Using CP2K with rev-vdW-DF2, we search for the biaxial strain in the (001) plane that brings the band gap of ZrHf2SiO8 (I-4m2) to 4.22 eV within 0.01 eV. Geometries come from an earlier relaxation with PBEsol. Calculations are available only at -1.5, -0.75, 0, +0.75 and +1.5 %.

We begin at -0.75 % and obtain 4.18 eV.
This is too low, and one run does not show the direction, so a second run follows at 0 %. It gives 4.22 eV.
With this result within tolerance, the search for 4.22 eV ends.